We want the volume per atom of ScTlS2 (P6_3/mmc) to come to 23.083 Å³, within 0.060 Å³, and ask which biaxial strain in the (10-10) plane achieves this. The answer comes from r2SCAN calculations in the unnamed code. The choice is restricted to -2, -1, 0, +1 and +2 %, since these are the only settings at which a run can be made.

At 0 %, the starting point, the result is 23.206 Å³.

So far the value is too high. Physics gives a clear hint here: stretching a crystal usually gives it more volume. Following that hint, we move to -1 % and obtain 22.898 Å³.

The target of 23.083 Å³ lies between the results for -1 % and 0 %, two neighbouring settings, but neither result is within the tolerance. The closer of the two is 0 %, with 23.206 Å³. A straight line between the two results reaches the target at about -0.4 %.